# Matching a target bulk modulus within a set of crystals that contain germanium

Which of 14 crystals that contain germanium has a bulk modulus of 144.59 GPa, to within 5.00 GPa? To answer this, the bulk modulus is calculated candidate by candidate with LDA, using SIESTA 5.4.2. Earlier calculations provide the volume per atom for every candidate, and these values are collected in the table below.

| candidate | volume per atom (Å³) |
|---|---|
| VGe2Sb (R3m) | 19.1 |
| CdGeSe (P3m1) | 21.8 |
| GeSnPb2 (P-4m2) | 34.3 |
| ZrGeO4 (Cmmm) | 11.0 |
| SiGe (NiAs type) | 17.5 |
| SrGeS3 (cubic perovskite) | 21.5 |
| NaGe2 (CdI2 type) | 22.4 |
| Al6SiGe (P-6m2) | 15.9 |
| Ga2Ge2S5 (P-3m1) | 18.5 |
| Ge3SeS2 (P-3m1) | 20.0 |
| TaNbGe2 (P4/mmm) | 17.4 |
| NiSiGe (P4/nmm) | 13.9 |
| LiAlGe (half-Heusler) | 17.3 |
| Mg4SiGe (P4/mmm) | 21.0 |

Since earlier results for crystals that contain germanium show a lower bulk modulus mostly accompanying a larger volume per atom, this relation serves as a guide in the search.

1. The search starts with ZrGeO4, whose bulk modulus is calculated to be 226.40 GPa.
2. This is too high, so the next candidate should have a larger volume per atom. We choose VGe2Sb, whose volume per atom is 19.1 Å³, and obtain 72.13 GPa.
3. The straight line through the last two results hits the target near 15.3 Å³ in volume per atom. Of the crystals left, Al6SiGe is nearest, with 15.9 Å³. It comes out at 80.70 GPa.
4. To raise the value toward the target, a crystal with a smaller volume per atom is chosen next: NiSiGe, at 13.9 Å³, which gives 144.68 GPa.

With this value inside the tolerance, the crystal sought has been found, and the search ends after four runs.